## Searching crystals of space group C2/m that contain sulfur for a target minimum direct gap

This page records a search among 8 crystals of space group C2/m that contain sulfur for a minimum direct gap of 1.82 eV (tolerance 0.05 eV). Calculations were done one by one with PW91 in GPAW. Before these calculations, the structures had been relaxed with PBE.

For each candidate the mean atomic mass is already known and given here.

```json
[
  {"candidate": "Sb4Te3S3", "mean atomic mass (u)": 97},
  {"candidate": "SnPb5Se2S4", "mean atomic mass (u)": 120},
  {"candidate": "CdPb5Se2S4", "mean atomic mass (u)": 120},
  {"candidate": "TiPt2SnS8", "mean atomic mass (u)": 68},
  {"candidate": "Pb2TeS", "mean atomic mass (u)": 144},
  {"candidate": "Mg3Zn2Be3S8", "mean atomic mass (u)": 30},
  {"candidate": "Al2S3", "mean atomic mass (u)": 30},
  {"candidate": "AlGaS3", "mean atomic mass (u)": 39}
]
```

The choice follows a trend seen earlier among crystals of space group C2/m that contain sulfur, where a higher mean atomic mass mostly goes with a smaller minimum direct gap. The search starts at Sb4Te3S3, whose minimum direct gap is 0.33 eV. Below the target, so I went to a lower mean atomic mass. Mg3Zn2Be3S8 (30 u) gives 1.83 eV. That matches the target of 1.82 eV within the tolerance, so this crystal is the one, found after two runs.